Question: at what biaxial strain in the (100) plane does the minimum direct gap of ZrGeO4 (Pmn2_1) reach 1.762 eV, within 0.030 eV? I answered this with LDA calculations in VASP 6.6.1. The structures had been relaxed with r2SCAN beforehand. The setting can only take the values -1.5, 0, +1.5 and +3 %.

I began at 0 % and got 1.955 eV. That is too high, and one run does not show which direction helps, so I ran +1.5 % as well: 1.779 eV. That is close enough to 1.762 eV to be within the tolerance, so no further runs are needed.